**GeSeS (Pc): reaching a target lattice parameter c by varying the share of Ge replaced by Sn**

The task is to find the share of Ge replaced by Sn at which GeSeS (Pc) has a lattice parameter c of 6.212 Å. A deviation of 0.010 Å is allowed. Each run uses rev-vdW-DF2 in VASP 6.6.1. The runs are limited to 0, 25, 50, 75 and 100 %.

We begin with 100 %. This gives 6.561 Å. The first run used the setting at one end of the range, and its result was too high. Only settings on one side of it are left. The next run uses 75 %. It gives 6.437 Å.

By a straight line through the last two points, the target lies at about 30 %. We run at 25 %, the nearest setting. This gives 6.246 Å. The last step went the right way but not far enough. So we go further, to 0 %. It gives 6.184 Å. No setting meets the tolerance. The neighbouring settings 0 % and 25 % bracket the target of 6.212 Å. The closest result comes from 0 % and is 6.184 Å. A straight line between the two results gives about 11 % for the target.